# Locating the strain along [001] under uniaxial stress at which Mg3Zn4CdO8 (Pm) attains a given mean nearest-neighbour distance

Using SevenNet-l3i5 in SevenNet, we determined the strain along [001] under uniaxial stress required for the mean nearest-neighbour distance of Mg3Zn4CdO8 (Pm) to equal 2.006 Å within 0.001 Å. Runs are available at -2, -1, 0, +1 and +2 % and at no other settings.

At +2 %, the initial run gave a value of 2.010 Å.

The value obtained so far was too high. Since stretching a crystal usually moves its atoms apart, the next run used 0 %, which gave 2.003 Å.

The last two results, joined by a straight line, point to about +0.9 %. A calculation at the nearest available setting, +1 %, gave 2.007 Å.

With this value inside the tolerance, the search was concluded.